Calculations with PET-OMAD-S in UPET are used to track down the biaxial strain in the (0001) plane at which the volume per atom of Au3PdSn (P3m1) comes to 19.005 Å³, allowing a margin of 0.010 Å³. Because runs can only be performed at -2.25, -1.5, -0.75 and 0 %, the question comes down to choosing among these settings.

At 0 %, the opening run comes out at 19.123 Å³.

It is known that stretching a crystal usually gives it more volume. Since the value found so far is too high, the search shifts accordingly to -0.75 %, where the result is 19.007 Å³.

This is within the tolerance of the target value, so no further runs are needed.